Here's the question. At what pressure does the lattice parameter b of AlB5P6 (Amm2) reach 3.240 Å, within 0.002 Å? We answer it with LDA calculations in CP2K 2026.2. We can't pick any setting we like. We can run at 0, 1.5, 3 and 6 GPa, and only there.

The first run is at 0 GPa, and it gives 3.264 Å. Right now we are too high. Here is the physics: pressure usually shortens the lattice parameters. That points to 3 GPa. The result is 3.240 Å. Close enough to 3.240 Å. We can stop.